**Determination of the share of In replaced by Ga that gives Sc4AlIn3N8 (Cm) a prescribed longitudinal speed of sound**

Calculations with PET-MAD-S 1.6+D3(BJ) in UPET 0.3.1 are used to find the share of In replaced by Ga at which the longitudinal speed of sound of Sc4AlIn3N8 (Cm) comes to 9.0 km/s, allowing a deviation of 0.1 km/s. It should be understood that results can be obtained solely at 0, 33.3, 66.7 and 100 %.

The first run, at 66.7 %, gives 8.3 km/s. As the result is too low and its dependence on the setting is not yet known, a second run is carried out at 33.3 %. The value obtained is 8.2 km/s.

As the previous change moved the result away from the target, the search turns to the other side, to 100 %. The value there is 8.9 km/s. The deviation from the target is within the tolerance, and the search ends here.

A complete list of the runs, arranged in the order in which they were made, is given below.

| share replaced (%) | longitudinal speed of sound (km/s) |
|---|---|
| 66.7 | 8.3 |
| 33.3 | 8.2 |
| 100 | 8.9 |